**Matching a required minimum direct gap within a set of films that contain aluminium**

Among 10 films that contain aluminium, one with a minimum direct gap of 0.83 eV (within 0.03 eV) is sought. Candidates are calculated one after the other with PBE in VASP 6.6.1. Values of mean nearest-neighbour distance known from earlier calculations are listed below for each candidate:

```
candidate          crystal structure    film  mean nearest-neighbour distance (Å)
AlIn2P3(11-20)                  P3m1   6.2 Å                               2.4529
Al6As5P(10-10)                  P31m   6.0 Å                               2.4336
AlInAsP(11-20)                   R3m  10.3 Å                               2.4581
Al3Sb2P(100)                   I-4m2  10.6 Å                               2.5265
AlInSbAs(11-20)                  R3m   6.5 Å                               2.6014
Al2Ga3As4P(11-20)                R3m   8.1 Å                               2.4325
AlIn4As5(11-20)                  R3m   8.6 Å                               2.6007
Al2GaAs2N(100)                  Imm2   7.6 Å                               2.0755
LuAlO3(11-20)                    R3c   5.2 Å                               1.9229
Al2AsP(010)                       Cm  17.9 Å                               2.3945
```

Earlier results for films that contain aluminium indicate that those with a larger mean nearest-neighbour distance mostly have a smaller minimum direct gap, and the choice was guided by this. For AlInAsP(11-20), taken as the first candidate, 1.14 eV is obtained. This is too high, so a crystal with a larger mean nearest-neighbour distance is taken next: Al3Sb2P(100), with a mean nearest-neighbour distance of 2.5265 Å. It gives 0.85 eV. This crystal meets the tolerance and is the one that was looked for.